This section asks what pressure brings the lattice parameter a of AlB2N3 (Amm2) to 6.1667 Å. A tolerance of 0.0200 Å applies, and the calculations use rev-vdW-DF2 in VASP 6.6.1. Runs can be carried out at 0, 1, 2 and 3 GPa, and at no other setting.

The initial run is made at 0 GPa and gives 6.3198 Å. The value so far is too high. It is known that pressure usually shortens the lattice parameters. The next run therefore uses 1 GPa, which gives 6.1715 Å. This result is within the tolerance. No further run is needed.